Here 10 crystals of four elements are screened for a minimum direct gap of 0.41 eV, within 0.10 eV. The minimum direct gap of each candidate is computed separately with rev-vdW-DF2 in CP2K 2026.2. Before these calculations, all structures were relaxed with r2SCAN.

Each candidate's mean atomic mass is already available. The values are given below.

```
candidate           mean atomic mass (u)
Hf2GeSnO8 (Cmmm)                      56
Ba2ZrHfO6 (Fm-3m)                     64
GaIn2AsP2 (Imm2)                      73
Zn5TeSeS3 (Imm2)                      63
YScIn4N6 (Cm)                         56
Cd5TeSeS3 (Imm2)                      86
LaHfNO2 (Pmma)                        73
NaLiSn4Cl10 (I422)                    54
ZrTiSn2O6 (Pmm2)                      47
Ba2ZrTiO6 (P4/mmm)                    51
```

Within crystals of four elements, earlier results show a trend. Those whose mean atomic mass is higher mostly have a minimum direct gap that is smaller. This trend guides which candidate is taken next. Beginning with Ba2ZrTiO6, the calculated minimum direct gap is 2.32 eV. Since the result lies above the target, a crystal with a higher mean atomic mass is taken next: GaIn2AsP2, at 73 u, which gives 0.37 eV. This value is within the tolerance. The search thus ends after two runs with this crystal.